The strain along [0001] under uniaxial stress at which Hg5Se4S (R3m) attains a chosen mean nearest-neighbour distance

Here the question is at which strain along [0001] under uniaxial stress the mean nearest-neighbour distance of Hg5Se4S (R3m) comes to 2.650 Å (within 0.001 Å). Calculations with r2SCAN in VASP provide the answer. Runs are available at -2, -1, 0, +1 and +2 % and at no other settings.

Our first calculation was done at 0 %. It yields 2.647 Å. The value so far is too low. Since stretching a crystal usually moves its atoms apart, the next run moved to +1 %, which gave 2.650 Å. This is within the tolerance of the target value, so the search ends here after two runs.